Biaxial strain in the (0001) plane as a control on the density of Al3AsP2 (P3m1)

We ask at which biaxial strain in the (0001) plane the density of Al3AsP2 (P3m1) reaches 2.745 g/cm³, within 0.005 g/cm³, and answer with PBE calculations in Quantum ESPRESSO. We restrict the search to 0, +0.8, +1.6 and +2.4 %, since these are the only settings at which a run is possible.

At 0 %, our first run yields 2.775 g/cm³. The last value is too high, and stretching a crystal usually lowers its density. So we step to +0.8 %, where the calculation returns 2.742 g/cm³. We stop here: +0.8 % gives 2.742 g/cm³, close enough to 2.745 g/cm³, and the search takes two runs.